Using PBE in GPAW 26.7.0, we look for a crystal with a minimum optical phonon frequency of 94.7 cm⁻¹, within 3.0 cm⁻¹, among 12 crystals of space group Pmn2_1. The candidates are calculated one by one.

We start from the mean nearest-neighbour distance of each candidate, which earlier calculations provide. The values are collected below.

| candidate | mean nearest-neighbour distance (Å) |
|---|---|
| Al2SeS | 2.3570 |
| In2SeS | 2.5845 |
| Rh2SiGe | 2.4635 |
| In2TeS | 2.6394 |
| MnCdTe2 | 2.7624 |
| Si3Sn | 2.4197 |
| Si3Ge | 2.3812 |
| RuAsP | 2.3622 |
| MgZnO2 | 1.9905 |
| HfNF | 2.1216 |
| NiRuGe2 | 2.4239 |
| ZrGeO4 | 1.9632 |

Earlier results for crystals of space group Pmn2_1 show that those with a larger mean nearest-neighbour distance mostly have a lower minimum optical phonon frequency. We use this to guide the choice.

For RuAsP, our first candidate, the calculation gives 129.5 cm⁻¹. Since we are above the target, we move to a larger mean nearest-neighbour distance and try In2SeS, with a mean nearest-neighbour distance of 2.5845 Å. This gives 36.2 cm⁻¹. The last two results, joined by a straight line, point to a mean nearest-neighbour distance of about 2.4451 Å. Among those left, Rh2SiGe is closest at 2.4635 Å. It gives 96.5 cm⁻¹. The result is within the tolerance, and this crystal is the one the search was after.